Searching over the pressure for a chosen lattice parameter c of Lu2Sc2Si3 (P-6m2)

The question is at which pressure the lattice parameter c of Lu2Sc2Si3 (P-6m2) reaches 9.7090 Å, within 0.0200 Å. I answered it with calculations using PBEsol in VASP 6.6.1. Keep in mind that calculations could only be done for 0, 2, 4, 6 and 8 GPa.

First try: 6 GPa, which gives 9.5314 Å. Given that pressure usually shortens the lattice parameters and that the result is too low, 4 GPa is next. That run returned 9.6380 Å. Drawing a straight line through the last two points puts the target near 2.7 GPa. At 2 GPa, the closest setting available, the result is 9.7513 Å. In the end no available setting works. The target, 9.7090 Å, lies between the results of the neighbouring settings 2 GPa and 4 GPa, and both fall outside the tolerance. 2 GPa is closest, at 9.7513 Å, and a straight-line estimate between the two puts the target near 2.7 GPa.

All runs in one place, in the order they were done:

| pressure (GPa) | c (Å) |
|---|---|
| 6 | 9.5314 |
| 4 | 9.6380 |
| 2 | 9.7513 |